Which biaxial strain in the (111) plane gives NaBr (rock salt) a minimum direct gap of 5.221 eV, within 0.010 eV? To find out, we calculate the minimum direct gap with HSE06@PBE in GPAW at several settings. The crystal structures used here had been relaxed beforehand with r2SCAN. The choice is restricted to 0, +1, +2 and +3 %, since these are the only settings at which a run can be made.

At 0 %, the starting point, the result is 5.310 eV.

An extreme setting was used first, and it produced a value above what we want. The search can only go one way from there. The next run, with +1 %, gives 5.220 eV.

The search is finished, since this value is close enough to 5.221 eV. It took two runs.